The search covers 12 crystals that contain tin. The goal is a density of 6.92 g/cm³, within 0.20 g/cm³. One by one, candidates get a PBE calculation in VASP 6.6.1. The mean atomic mass of every candidate is already known. The table lists it.

```
candidate,structure,mean atomic mass (u)
SnSe3,P6_3/mmc,89
BaSn3,P6_3/mmc,123
SnO,P2_1/m,67
Sn3Te2O,R-3m,105
Si2Sn,Cmmm,58
IrSn2,fluorite,143
Mg3SnO4,P4/nmm,32
HfSnO4,P2/m,60
Sn3Sb2,P-3m1,120
Sn4Se3S,Pm,93
Hf2SnS2,I4/mmm,108
Sn3Cl2,R-3m,85
```

Among crystals that contain tin, a higher mean atomic mass mostly goes with a higher density, according to earlier results. The search uses this to pick the next candidate. First up is IrSn2, with a density of 10.70 g/cm³. That is too high. So the next crystal should have a lower mean atomic mass. We pick Sn3Cl2, with 85 u. It gives 3.85 g/cm³. A straight line through the last two results puts the target at a mean atomic mass of about 111 u. Of the crystals left, Hf2SnS2 comes closest, at 108 u. It gives 8.49 g/cm³. Fitting a straight line to the last two results gives a mean atomic mass of about 100 u. So Sn3Te2O is next, at 105 u. Its result is 6.84 g/cm³. That is close enough to 6.92 g/cm³. The search among the crystals ends here.